Finding a target maximum zone-centre phonon frequency without LO shift among crystals of space group P4/nmm

Which of 12 crystals of space group P4/nmm has a maximum zone-centre phonon frequency without LO shift of 284 cm⁻¹, within 20 cm⁻¹? The maximum zone-centre phonon frequency without LO shift is calculated with r2SCAN in the unnamed code, one candidate at a time.

The following table lists the bulk modulus of the candidates. All values come from earlier calculations.

```
candidate  bulk modulus (GPa)
ThBiSe                     77
ThSbTe                     73
BaAl2                      26
WSiGe                     208
HfNbN                     220
BaIn2                      31
TaRuGe                    191
ThSbSe                     84
TaNbC2                    326
ZrGeTe                     41
LaZnSbSe                   40
ThSbS                      89
```

In earlier results for crystals of space group P4/nmm, the bulk modulus and the maximum zone-centre phonon frequency without LO shift mostly rise together. A higher bulk modulus thus points to a higher maximum zone-centre phonon frequency without LO shift. This guides the choice.

We start with TaNbC2. The calculated maximum zone-centre phonon frequency without LO shift is 626 cm⁻¹. The result is too high. We turn to a lower bulk modulus and choose ThSbS (89 GPa). It yields 249 cm⁻¹. The result is too low. We turn to a higher bulk modulus and choose TaRuGe (191 GPa). It yields 270 cm⁻¹. This meets the target of 284 cm⁻¹, so the search ends here.